This example searches among 9 crystals that contain lithium. The goal is a maximum zone-centre phonon frequency without LO shift of 355 cm⁻¹, within 5 cm⁻¹. Each run calculates one candidate with LDA in VASP 6.6.1.

The table lists the bulk modulus for each candidate. These values come from earlier calculations.

```
candidate     structure  bulk modulus (GPa)
Li2O       antifluorite                93.8
LiAg          CsCl type                59.0
Li2MgPb         Heusler                35.4
CaLiBi     half-Heusler                31.6
Li2AuPd         Heusler                95.4
LiAlAu2         Heusler               124.2
LiZnP      half-Heusler                76.6
Li3Sb             Fm-3m                36.8
LiAuSn2           P-3m1                44.1
```

For crystals that contain lithium, earlier results link the two properties: a higher bulk modulus mostly comes with a higher maximum zone-centre phonon frequency without LO shift. This tells us which candidate to try. Start with LiAuSn2. Its maximum zone-centre phonon frequency without LO shift is 411 cm⁻¹. The value is above the target. The next candidate should have a lower bulk modulus. We take CaLiBi, whose bulk modulus is 31.6 GPa. The result is 244 cm⁻¹. By a linear estimate, the target needs a bulk modulus of about 39.9 GPa. The nearest crystal left is Li3Sb, with 36.8 GPa. Its value is 352 cm⁻¹. This matches the target of 355 cm⁻¹, so this crystal is the answer.